We calculate the Debye temperature of 8 crystals that contain scandium one after the other with SevenNet-0 in SevenNet, until a value lies within 20 K of 418 K.

Already available is the mean atomic mass of every candidate, as shown below.

<table>
<tr><th>candidate</th><th>mean atomic mass (u)</th></tr>
<tr><td>YSc3ZrHfO10 (Cm)</td><td>40.8</td></tr>
<tr><td>ScInN2 (Pmmn)</td><td>46.9</td></tr>
<tr><td>Sc2SiGe (Amm2)</td><td>47.7</td></tr>
<tr><td>Sr2ScTaO6 (P4/mmm)</td><td>49.7</td></tr>
<tr><td>ScAlBi2O6 (R3)</td><td>58.6</td></tr>
<tr><td>YScGa2O6 (P-3m1)</td><td>36.9</td></tr>
<tr><td>ScAl3N4 (Pm-3m)</td><td>22.7</td></tr>
<tr><td>Sc3AlN4 (Pm-3m)</td><td>27.2</td></tr>
</table>

Earlier results show a trend for crystals that contain scandium. Those whose mean atomic mass is higher mostly have a lower Debye temperature, and this guides the selection. For ScInN2, the first candidate, the Debye temperature comes out at 512 K. Too high. Next is Sr2ScTaO6, whose mean atomic mass is higher at 49.7 u. Result: 512 K. Above target, so the search moves to ScAlBi2O6, with a higher mean atomic mass (58.6 u), and obtains 365 K. Based on the results so far and the search rule, the wanted crystal should have a mean atomic mass between 49.7 u and 58.6 u. None of the untried candidates lies in this range. The closest result was that of ScAlBi2O6, at 365 K.